**Solution: tuning the maximum zone-centre phonon frequency without LO shift of WO3 (P6/mmm) through the strain along [11-20] under uniaxial stress**

Question: for which strain along [11-20] under uniaxial stress is the maximum zone-centre phonon frequency without LO shift of WO3 (P6/mmm) equal to 1012.95 cm⁻¹, within 3.00 cm⁻¹? I settle it with calculations at the WC level in SIESTA. For the calculations, I am limited to -2.4, -1.2, 0, +1.2 and +2.4 %.

At 0 % I obtain 983.36 cm⁻¹. Since the result is too low and a single run shows no direction, I add a run at −2.4 %. It yields 1044.26 cm⁻¹. From the last two points, a straight line gives roughly −1.2 %. The closest setting I can use is −1.2 %, and it gives 1014.51 cm⁻¹. The result lies within the tolerance, and I end the search.